## The lattice parameter a of ZnGeP2 (P-4m2) as a function of share of Ge replaced by Si

The aim is to determine at which share of Ge replaced by Si the lattice parameter a of ZnGeP2 (P-4m2) reaches 5.3410 Å, within 0.0060 Å. This is addressed with calculations at the r2SCAN level in the unnamed plane-wave code. Calculations are available only at 0, 33.3, 66.7 and 100 %.

Initially, a run is made at 100 %. It returns 5.2601 Å. A value that is too low at the very edge of the range leaves only one direction open. Accordingly, 66.7 % is tried next, with a result of 5.2997 Å. A straight line through the last two runs reaches the target at about 32 %. The nearest available setting lies at 33.3 %, where the result is 5.3402 Å. This is within the tolerance of the target, and the search ends here.

The table below summarises every run described above, in the sequence in which it was performed.

| share replaced (%) | a (Å) |
|---|---|
| 100 | 5.2601 |
| 66.7 | 5.2997 |
| 33.3 | 5.3402 |